Finding the biaxial strain in the (0001) plane that gives AlGa2PN2 (P3m1) a chosen strain normal to the plane

The question is which biaxial strain in the (0001) plane brings the strain normal to the plane of AlGa2PN2 (P3m1) to -0.80 %, within 0.08 %. Calculations with PBE in the unnamed code answer it. The set of possible settings is limited to -1.5, -0.75, +0.75 and +1.5 %.

Run one is at -0.75 %. It gives 0.42 %. The value so far is too high. It is known that a crystal that is stretched in a plane usually gets thinner across it. This points to +1.5 %. The run there gave -0.82 %. This is within the tolerance. The search ends. By interpolation, the setting for exactly -0.80 % is about +1.464 %.